We search 10 crystals of two elements for a mean nearest-neighbour distance of 3.45 Å, within 0.03 Å, calculating one candidate at a time with r2SCAN in VASP.

What we know beforehand is the mean atomic mass of every candidate, listed here:

| candidate | structure | mean atomic mass (u) |
|---|---|---|
| AlTc2 | I4/mmm | 74 |
| HfH2 | I4/mmm | 60 |
| GaH3 | Fd-3m | 18 |
| Al5Ni | P4/mmm | 32 |
| Ga2Te3 | Cc | 104 |
| Si11Ge | P3m1 | 32 |
| PdS | wurtzite | 69 |
| BaSe | CsCl type | 108 |
| Al2Se3 | R3 | 58 |
| NiF3 | R-3c | 29 |

For crystals of two elements, earlier results indicate that the mean atomic mass and the mean nearest-neighbour distance mostly rise together, with a higher mean atomic mass going with a larger mean nearest-neighbour distance. We let this guide the search.

We start with PdS and obtain a mean nearest-neighbour distance of 2.33 Å. That is too low, so the next candidate should have a higher mean atomic mass: BaSe, with 108 u, which gives 3.45 Å. This is the crystal we were looking for, so the search ends here after two runs.